**Which biaxial strain in the (0001) plane gives Y2Sc3In2N7 (R3m) the band gap we want**

Here's the question. At what biaxial strain in the (0001) plane does the band gap of Y2Sc3In2N7 (R3m) reach 0.79 eV, within 0.01 eV? We answer it with PBEsol calculations in VASP. The choices are -1, -0.5, 0, +0.5 and +1 %. Those are the only settings we can run.

Let's begin at +1 %. We get 0.84 eV. The first run used the extreme setting. Its value came out too high. That leaves one direction. We try +0.5 % and get 0.83 eV. The straight line through the last two results reaches the target near -1.50 %. So next is -1 %, the closest we have. That gives 0.70 eV. Draw a straight line through the last two runs. It hits the target at about +0.04 %. The nearest setting we can use is 0 %. There we get 0.79 eV. That is inside the tolerance. We end the search after four runs.